At which strain along [11-20] under uniaxial stress does Sc3AlN4 (R-3m) reach a volume per atom of 10.36 Å³, within 0.01 Å³? This is answered with PBEsol calculations in VASP 6.6.1. Only the settings -2, -1, 0, +1 and +2 % are available for calculation.

At 0 %, the first run yields 10.48 Å³. The last result was too high. The relevant physical fact is that stretching a crystal usually gives it more volume. Accordingly, -1 % was chosen next. This run gave 10.41 Å³. A straight line through the last two runs reaches the target at about -1.7 %. The nearest available setting is -2 %, which gives 10.36 Å³. The target is met at -2 %, with 10.36 Å³. In total, three runs were made.